## Finding the strain along [0001] under uniaxial stress that gives CdSe (wurtzite) the wanted band gap

For CdSe (wurtzite), the band gap should come to 1.410 eV, within 0.006 eV, and the task is to find the strain along [0001] under uniaxial stress that does this. Calculations are made with HSE06@PBE in GPAW. These calculations start from structures relaxed earlier with PBEsol. The setup allows runs at 0, +1, +2 and +3 %, with no settings in between or beyond these.

Starting at 0 %, the calculation gives 1.450 eV.
The value from the first run, taken at an end of the range, was too high. The settings left to try all lie on the same side of it. Of these, +1 % is next, with a result of 1.412 eV.
With this result inside the tolerance, the search is complete after two runs.